Target: a minimum direct gap of 4.251 eV ± 0.010 eV for Zr2HfGeO8 (I-4). Setting varied: biaxial strain in the (001) plane. Method: PBEsol, run in GPAW 26.7.0. Runs are possible only at the following settings: -1, -0.5, 0, +0.5 and +1 %.

Starting at 0 %, the result is 4.289 eV. Too high. With one run the direction is unknown, so a second run is made at +0.5 %. It gives 4.229 eV. No setting meets the target. 0 % and +0.5 % are neighbours whose results bracket 4.251 eV, but neither lies within the tolerance. The closer is +0.5 %, with 4.229 eV. A straight line between the two reaches 4.251 eV at about +0.32 %.